We search 11 crystals of space group Cmcm for a linear thermal expansion coefficient at 300 K of 14.03 ×10⁻⁶/K within 0.30 ×10⁻⁶/K, computing one candidate at a time with PET-OMAD-S in UPET. Previous calculations supply the shear modulus of all candidates, listed below.

```
candidate  shear modulus (GPa)
SrSi                     28.16
ZrSi2                    93.71
AlWB                    148.80
HfSi2                    90.48
BaSn                     11.86
HfSi                     79.80
SrCaZnN2                 37.48
TiSi                     86.94
K2AuSb                    8.03
TiSi2                    99.31
MgSO4                    51.87
```

We pick candidates with a simple rule that holds for crystals of space group Cmcm: a higher shear modulus usually comes with a smaller linear thermal expansion coefficient at 300 K.

You start with TiSi, which gives 8.62 ×10⁻⁶/K.

To raise the value, you take HfSi, with a lower shear modulus (79.80 GPa), and obtain 8.78 ×10⁻⁶/K.

That is too low, so the next candidate has a lower shear modulus: MgSO4, with 51.87 GPa. It gives 13.52 ×10⁻⁶/K.

The last two points suggest, on a straight line, a shear modulus of roughly 48.86 GPa. Among the remaining crystals SrCaZnN2 is closest, at 37.48 GPa. Its result is 14.13 ×10⁻⁶/K.

The value is close enough to 14.03 ×10⁻⁶/K, so this crystal is the answer.